The question is which of 11 sheets that contain tungsten reaches an energy above the bulk of 0.48 J/m², to within 0.01 J/m². Each candidate is calculated separately with rev-vdW-DF2, using CP2K. The following table gives the layer spacing of the candidates, taken from earlier calculations.

| candidate | form | layer spacing (Å) |
|---|---|---|
| NbWTe2S2 | 2 layers | 6.456 |
| W2MoSe2S4 | 2 layers | 6.363 |
| WTe2 | 3 layers | 7.154 |
| W2SeS3 | 2 layers | 6.322 |
| WMoSe3S | 2 layers | 6.463 |
| ReW2MoS8 | 2 layers | 6.119 |
| WSe2 | 3 layers | 6.619 |
| W2MoSe3S3 | 2 layers | 6.458 |
| W2Te3S | 2 layers | 7.198 |
| WMoTe4 | 3 layers | 7.148 |
| WSeS | 3 layers | 6.489 |

Among sheets that contain tungsten, a larger layer spacing mostly goes with a lower energy above the bulk, as earlier results show. We use this to choose among the candidates.

Starting with ReW2MoS8, we obtain 0.52 J/m².

Too high. Following the rule of thumb, we pick W2MoSe2S4, with a larger layer spacing of 6.363 Å. The result is 0.40 J/m².

From the last two results, a straight line points to a layer spacing near 6.200 Å. W2SeS3 is nearest among those left, with 6.322 Å, and gives 0.44 J/m².

The search stops after three runs without a result. According to the results so far and the guiding rule, the layer spacing of the wanted crystal should lie between 6.119 Å and 6.322 Å. No candidate left untried lies within this interval. The closest value came from W2SeS3: 0.44 J/m².